Matching a wanted transverse speed of sound among crystals that contain sulfur

Goal: find which of 11 crystals that contain sulfur has a transverse speed of sound of 1.69 km/s, within 0.07 km/s. Candidates are calculated one at a time with LDA in SIESTA. The mean atomic mass of each candidate is already known:

| candidate | structure | mean atomic mass (u) |
|---|---|---|
| SnS | NiAs type | 75.38 |
| HgS | wurtzite | 116.33 |
| GeS | rock salt | 52.34 |
| TaAu3S4 | P-43m | 112.51 |
| Ge2SeS | R-3m | 64.07 |
| Ga2TeS | R-3m | 74.78 |
| ZnCd3S4 | P-43m | 66.36 |
| Al2CuAsS2 | I-4m2 | 42.76 |
| HgSnS2 | R-3m | 95.86 |
| Mg2ZnHgTe3S | Pmm2 | 91.18 |
| SrGeS3 | cubic perovskite | 51.29 |

Earlier results show that for crystals that contain sulfur the mean atomic mass and the transverse speed of sound mostly move in opposite directions: a higher mean atomic mass, a lower transverse speed of sound. The choice follows this rule.

The first candidate is Ge2SeS, with a transverse speed of sound of 3.18 km/s. Too high. We move to a higher mean atomic mass and take TaAu3S4 (112.51 u), which gives 1.56 km/s. The result is below the target, so the next candidate has a lower mean atomic mass. HgSnS2, at 95.86 u, gives 1.36 km/s. The result for HgSnS2 runs against the rule of thumb, showing that mean atomic mass is not the only factor. We continue. Since the value is too low, we pick Mg2ZnHgTe3S, whose mean atomic mass is lower at 91.18 u. The result is 1.65 km/s. This crystal is therefore the one looked for. Search complete after four runs.